This search aims to find the strain along [001] under uniaxial stress at which ScInN2 (P-4m2) attains a band gap of 1.35 eV, to within 0.01 eV, using PBE calculations in GPAW. The crystal structures used here had been relaxed beforehand with a different method, PBEsol. Runs were possible at -1.2, 0, +1.2 and +2.4 % and at no other settings, which limits the question to these points.

The search opens with a run at 0 %, which gives 1.39 eV. The value is too high. Because one run cannot indicate the direction, a second one at −1.2 % is needed, and it gives 1.42 eV.

Following a linear estimate of about +1.6 % from the last two runs, we take the closest available setting, +1.2 %, which gives 1.35 eV. The value is therefore acceptable, and the search concludes after three runs in total.

For reference, the runs discussed so far are gathered below in the sequence in which they were performed.

| strain (%) | band gap (eV) |
|---|---|
| 0 | 1.39 |
| −1.2 | 1.42 |
| 1.2 | 1.35 |